The question here is which thickness of a film with (001) faces gives Fe (bcc) a density of states near the Fermi level of 1.114 states/eV per atom, within 0.004 states/eV per atom. I calculated it with PBE in VASP 6.6.1. The only settings available for runs are 5.7, 9.9, 14.2 and 18.4 Å.

First run: 14.2 Å, result 1.106 states/eV per atom. The result is too low. I made a second run at 5.7 Å to find the direction, and it gives 1.374 states/eV per atom. Between 5.7 Å and 14.2 Å lies the target, so 9.9 Å is next: 1.115 states/eV per atom. That is within the tolerance, so the search ends here.